To identify a crystal with an elastic constant C11 of 98.67 GPa (tolerance 5.00 GPa) among 10 crystals of three elements, PBEsol+D3 calculations were run in GPAW 26.7.0 for one candidate at a time. The table below gives the volume per atom for each candidate, as obtained in previous calculations.

```
candidate         structure  volume per atom (Å³)
CsZnCl3    cubic perovskite                  24.1
CsNa2As             Heusler                  27.7
Ga3AsP2                P3m1                  21.0
In2BiAs               P-4m2                  31.9
CsGeBr3    cubic perovskite                  32.2
SiGeC6                P-4m2                   8.2
Cd3Te2Se              I-4m2                  30.8
Zn3Te2Se              I-4m2                  25.2
Al3AsP2                P3m1                  21.0
CsNa2Sb             Heusler                  31.1
```

Among crystals of three elements, earlier results showed that the elastic constant C11 was mostly lower where the volume per atom was larger, and candidates were chosen accordingly.

1. The search began with Cd3Te2Se, which gave 73.95 GPa.
2. The value was below the target. A crystal with a smaller volume per atom, CsNa2As at 27.7 Å³, was calculated next and yielded 41.81 GPa.
3. Contrary to the expected trend, CsNa2As gave a value further from the target, which showed that the volume per atom was not the sole factor. The search was continued. As the last result was too low, the search moved to a smaller volume per atom and took Zn3Te2Se (25.2 Å³), giving 100.39 GPa.

This matched the target of 98.67 GPa within the tolerance, so this crystal was the one being looked for.